Search for a prescribed maximum zone-centre phonon frequency without LO shift among crystals of space group P-3m1

Using Quantum ESPRESSO with PBEsol, we screen 12 crystals of space group P-3m1 one by one for a maximum zone-centre phonon frequency without LO shift of 671.7 cm⁻¹ within 80.0 cm⁻¹.

The bulk modulus of each candidate is known from earlier calculations, as listed below.

| candidate | bulk modulus (GPa) |
|---|---|
| SrAl2C2 | 121.6 |
| CdPb2S3 | 68.2 |
| Zr2CN4 | 170.0 |
| Ti2CN4 | 184.5 |
| TaNbC2 | 302.9 |
| Rb2PdC2 | 35.3 |
| AlGaCu2O4 | 175.3 |
| SrAg2Se2 | 57.0 |
| Ca2MgO3 | 125.7 |
| Zr2TaC2N | 280.7 |
| Hf2CN4 | 177.2 |
| Cs3BrCl2 | 17.4 |

The choice is guided by earlier results for crystals of space group P-3m1: those with a higher bulk modulus mostly have a higher maximum zone-centre phonon frequency without LO shift. First, Cs3BrCl2 is calculated: 134.1 cm⁻¹. Since the value lies below the target, we turn to CdPb2S3, whose bulk modulus is higher at 68.2 GPa. It gives 245.2 cm⁻¹. Joining the last two results by a straight line gives a bulk modulus of about 263.2 GPa for the target. Zr2TaC2N, with 280.7 GPa, is nearest and gives 644.5 cm⁻¹. This crystal is the one sought, and the search ends.